For TiSe2 (CdI2 type), the pressure that brings the Fermi velocity to 4.35 ×10⁵ m/s within 0.02 ×10⁵ m/s was sought through calculations with PBE+D3(BJ) in GPAW. No settings other than 0, 1, 2 and 4 GPa can be used in the calculations.

The first run, at 0 GPa, gave 4.20 ×10⁵ m/s. With the first run placed at the end of the range and its value found to be too low, the settings on one side were excluded. The calculation at 1 GPa followed and gave 4.34 ×10⁵ m/s. The target of 4.35 ×10⁵ m/s was thus met within the tolerance, and no further runs were made.